This report follows a search among 12 crystals of space group R3. The target is an elastic constant C44 of 54.0 GPa within 2.0 GPa, and we calculate each candidate with MACE-MPA-0+D3(BJ) in MACE. The table shows the formation energy of every candidate, taken from earlier calculations.

| candidate | formation energy (eV/atom) |
|---|---|
| LaSc2RuO6 | -2.8984 |
| ZrCdAu6S6 | -0.2579 |
| HfZnCdGeO6 | -2.2096 |
| GdAl2GaO6 | -2.9846 |
| LaGaBi2O6 | -2.0883 |
| Y3GaO6 | -3.2775 |
| Hf3Si3N8 | -1.2980 |
| SnPbBi2O6 | -1.4984 |
| Zn2SiSnO6 | -2.0132 |
| LiTaNbAgO6 | -2.4084 |
| TiNiCl6 | -1.3709 |
| Mg3ZnSi2Sn2O12 | -2.4705 |

Earlier results for crystals of space group R3 show that those with a higher formation energy mostly have a lower elastic constant C44, and this guides the choice.

The search begins with ZrCdAu6S6. Its elastic constant C44 is 15.8 GPa.

The result is too low, so we move to a crystal with a lower formation energy: SnPbBi2O6, with -1.4984 eV/atom. It gives 26.4 GPa.

To bring the value up, we take Mg3ZnSi2Sn2O12, a crystal with a lower formation energy of -2.4705 eV/atom. The result is 53.6 GPa.

With this result the crystal matches 54.0 GPa, and the search stops after three runs.